Setting biaxial strain in the (010) plane to reach a chosen Fermi velocity in VNi2 (Immm)

At which biaxial strain in the (010) plane does the Fermi velocity of VNi2 (Immm) reach 3.349 ×10⁵ m/s, within 0.020 ×10⁵ m/s? This is determined here through PBE calculations in CP2K. All calculations start from geometries previously relaxed with PBEsol. Results can be obtained at -1.5, -0.75, 0, +0.75 and +1.5 %. Intermediate or additional settings are not available.

The first run, at +0.75 %, gives 3.429 ×10⁵ m/s. A second run is needed to find the direction, the first value being too high. It is made at −0.75 % and gives 3.610 ×10⁵ m/s. From the last two runs, a linear estimate puts the target at approximately +1.41 %. The nearest setting that can be used is +1.5 %, which gives 3.336 ×10⁵ m/s. With 3.336 ×10⁵ m/s at +1.5 %, the requirement is satisfied. In all, three runs were made.